## Finding the shear strain between [001] and [100] at which TiNb4Ru5 (P4/mmm) reaches a target mean nearest-neighbour distance

This section seeks the shear strain between [001] and [100] that brings the mean nearest-neighbour distance of TiNb4Ru5 (P4/mmm) to 2.63 Å, within 0.01 Å. The calculations are done with LDA in SIESTA. Only the settings 0, +1.8, +3.6 and +5.4 % were available for the runs.

A first run is made at 0 % and gives 2.68 Å. A value that is too high at an end of the range leaves just one direction to go. So the search moves to +1.8 %. This run gives 2.67 Å.

The last step went the right way but not far enough, so the next run is at +5.4 %, further on. It gives 2.63 Å. Reaching 2.63 Å at +5.4 %, the run meets the target of 2.63 Å. The search took three runs.